### Setting the biaxial strain in the (11-20) plane to obtain a given strain normal to the plane for Mg2In2O5 (P6_3/mmc)

Using PET-MAD-S 1.6 in UPET, we determine the biaxial strain in the (11-20) plane at which Mg2In2O5 (P6_3/mmc) attains a strain normal to the plane of 1.643 %, to within 0.200 %. We compute this quantity only at -2, -1, +1 and +2 %.

We start at +1 % and obtain -1.027 %. Because a crystal that is stretched in a plane usually gets thinner across it and the present value is too low, we choose -1 % as the next setting. It gives 1.084 %. We continue in the same direction to -2 %, because the last step did not go far enough, and obtain 2.243 %. No setting meets the tolerance. The target of 1.643 % lies between the results for the neighbouring settings -2 % and -1 %, but neither falls close enough. The closest is -1 %, with 1.084 %, and a straight line between the two results reaches the target at about -1.5 %.